## Search among crystals of space group P2_1/c for a given minimum direct gap

Among 15 crystals of space group P2_1/c, one with a minimum direct gap of 3.47 eV, within 0.20 eV, is sought. The minimum direct gap is obtained with PBEsol in VASP, one candidate per run. Earlier calculations give the mean nearest-neighbour distance for every candidate, as shown in the following table.

| candidate | mean nearest-neighbour distance (Å) |
|---|---|
| ZrS2 | 2.52 |
| SiO2 | 1.62 |
| LuYAl2O6 | 1.85 |
| GeO2 | 1.74 |
| CO2 | 1.37 |
| AgSb2 | 2.72 |
| Cs3AlO3 | 2.24 |
| WMoO6 | 1.90 |
| SnO2 | 1.99 |
| PbPTe3 | 2.59 |
| ZrTiO4 | 1.97 |
| AgP2 | 2.28 |
| MgSc2GeO6 | 1.94 |
| SrLa2ZrO6 | 2.19 |
| Na3InF6 | 2.14 |

The candidates are crystals of space group P2_1/c. For such crystals of space group P2_1/c, earlier results link a larger mean nearest-neighbour distance with a smaller minimum direct gap in most cases. The choice relies on this link.

1. The first calculation, for WMoO6, yields a minimum direct gap of 0.30 eV.
2. Below target. Next is CO2, chosen for its smaller mean nearest-neighbour distance (1.37 Å), with the result 6.21 eV.
3. Fitting a straight line to the last two points gives a target mean nearest-neighbour distance near 1.62 Å. SiO2, with 1.62 Å, is the nearest candidate left and gives 5.64 eV.
4. Since the value is above the target, a crystal with a larger mean nearest-neighbour distance is chosen next. This is LuYAl2O6 (1.85 Å), which gives 2.82 eV.
5. On a linear estimate, the target corresponds to a mean nearest-neighbour distance of about 1.80 Å. Among the candidates not yet tried, GeO2 is closest with 1.74 Å. Its result is 3.10 eV.

No remaining candidate has a mean nearest-neighbour distance between 1.62 Å and 1.74 Å, which is where the results and the search rule place the wanted crystal. The search therefore ends without a match after five runs. Of the crystals computed, GeO2 came closest, with 3.10 eV.